Task: among 9 crystals of space group P3m1, find one with a net spin moment per atom of 0.283 μB (tolerance 0.050 μB). Method: PBEsol, in CP2K 2026.2, one candidate per run. Earlier calculations give the following values of density of states near the Fermi level for the candidates.

| candidate | DOS within 0.2 eV of the Fermi level (states/eV per atom) |
|---|---|
| Cr2SeS | 0.555 |
| CoNi3GePb | 0.813 |
| LaTiO3 | 0.466 |
| MnHgSe2 | 0.023 |
| MnCoRu2Ge2 | 0.472 |
| VMoN2 | 0.702 |
| ZrHfVSe6 | 0.510 |
| VAlAsN | 0.498 |
| VPbSbN | 0.588 |

The choice is guided by earlier results for crystals of space group P3m1, in which those with a higher density of states near the Fermi level mostly have a smaller net spin moment per atom. Run 1, VAlAsN: 0.525 μB. Too high, so a crystal with a higher density of states near the Fermi level is next: VPbSbN, with density of states near the Fermi level 0.588 states/eV per atom. It gives 0.299 μB. The target is 0.283 μB, and this crystal meets it. Total: two runs.